Of 13 crystals of space group Cmc2_1 that contain nitrogen, the aim was to identify one with a mean nearest-neighbour distance of 2.0664 Å, to within 0.0200 Å. The mean nearest-neighbour distance was obtained with r2SCAN in VASP 6.6.1, candidate by candidate. For all candidates, the mean atomic mass had already been established. It is listed below.

```
candidate  mean atomic mass (u)
Ga3AsN2                   52.02
Ge2N2O                    37.85
Si2N2O                    20.04
AlGa2N3                   34.74
ScIn2N3                   52.77
Al3As2N                   40.80
Al2InN3                   35.13
AuSi2N3                   49.19
ZrMo2N3                   54.19
Ge3N2O3                   36.74
LiSi2N3                   17.52
ZrW2N3                    83.49
Ga3As2N                   62.17
```

For crystals of space group Cmc2_1 that contain nitrogen, a higher mean atomic mass had mostly coincided with a larger mean nearest-neighbour distance in earlier results, so candidates were selected with this in mind.

For the first candidate, LiSi2N3, the calculation gave a mean nearest-neighbour distance of 1.7674 Å. This was too low, so a crystal with a higher mean atomic mass was tried next: AuSi2N3, with a mean atomic mass of 49.19 u. It gave 1.8121 Å. As the result lay below the target, ZrW2N3 was taken next for its higher mean atomic mass of 83.49 u, and it gave 2.1890 Å. The result was too high. A candidate with a lower mean atomic mass was therefore chosen, Ga3As2N at 62.17 u, and it gave 2.1359 Å. The value exceeded the target, and ZrMo2N3, whose mean atomic mass of 54.19 u was lower, was calculated next. It gave 2.1758 Å. With ZrMo2N3, the value moved further from the target, against expectation. This indicated that other factors besides the mean atomic mass played a part, and the search continued. To bring the value down, the search moved to a lower mean atomic mass: Ga3AsN2, with 52.02 u, gave 2.0537 Å. It was thus the crystal the search had aimed at, and no further candidates were examined.